Crystals that contain aluminium: selection by longitudinal speed of sound

Using PBE in SIESTA 5.4.2, the longitudinal speed of sound is calculated for candidates from a set of 12 crystals that contain aluminium, one after another, until one reaches 4.367 km/s within 0.200 km/s.

The following table gives the known mean atomic mass of every candidate.

```
candidate     structure  mean atomic mass (u)
ZnAlPd     half-Heusler                 66.26
Al2S3              R-3c                 30.03
Al4P3N            P-43m                 26.86
GaAlSb2            P3m1                 85.06
Al2GaSb3          I-4m2                 81.49
HgAl2Se4         spinel                 81.49
MgZnAl4O8         F-43m                 23.26
Al6P5N             P31m                 27.56
ZnAlCo     half-Heusler                 50.43
AlW3              Pm-3n                144.63
Al2Pt      antifluorite                 83.01
Al2PN              P3m1                 24.74
```

The choice is guided by earlier results for crystals that contain aluminium, in which a higher mean atomic mass was mostly accompanied by a lower longitudinal speed of sound.

1. The first calculation is made for Al2Pt and yields 4.657 km/s.
2. This is too high, so the next candidate should have a higher mean atomic mass: GaAlSb2, with 85.06 u. It gives 4.230 km/s.

Since this result is within the tolerance of the target value, the search among the candidates is complete.